Aim: among 12 crystals that contain tantalum, find one with a mean nearest-neighbour distance of 2.16 Å, within 0.03 Å. Candidates are calculated one by one with SOGGA in VASP. Each candidate's mean atomic mass is known beforehand and listed below.

```
candidate	structure	mean atomic mass (u)
TaSi2	Fddd	79
TaPt5	C2/m	193
Ta2V2CN	P3m1	82
ZrTa3C4	Pmmm	85
TaAgO3	cubic perovskite	67
TaCo5	C2/m	79
HfTa3C4	Pmmm	96
ZrTa3C4	Cmmm	85
ScTaO4	P2/c	48
RbTaO3	cubic perovskite	63
TaInO4	P2/c	60
TaAg5	C2/m	120
```

Among crystals that contain tantalum, those whose mean atomic mass is higher have mostly shown a larger mean nearest-neighbour distance in earlier results. The search uses this as a guide.

The first candidate, TaAg5, gives 2.78 Å.

To come down, the next choice is ScTaO4, whose mean atomic mass of 48 u is lower. It gives 1.95 Å.

A straight line through the last two results puts the target at a mean atomic mass of about 66 u. Of those left, TaAgO3 comes nearest (67 u) and gives 2.14 Å.

That matches the target of 2.16 Å, so this is the crystal sought, found after three runs.